Our aim was to locate the biaxial strain in the (100) plane at which Cu3SbS4 (I-42m) has an in-plane stress of 2.2 GPa, allowing a deviation of 0.2 GPa, and we did this through a series of PBEsol calculations in GPAW. Our runs are restricted to -3, -1.5, +1.5 and +3 %, which means any answer must come from among these points.

We began at +1.5 % and obtained 1.2 GPa. The value obtained so far was too low, and since more stretching needs more tensile stress, the search moved to +3 %, which gave 2.3 GPa. The run at +3 % gave 2.3 GPa, which satisfies the target of 2.2 GPa. In total the search took two runs. By interpolation between the runs, exactly 2.2 GPa corresponds to a setting of about +2.86 %.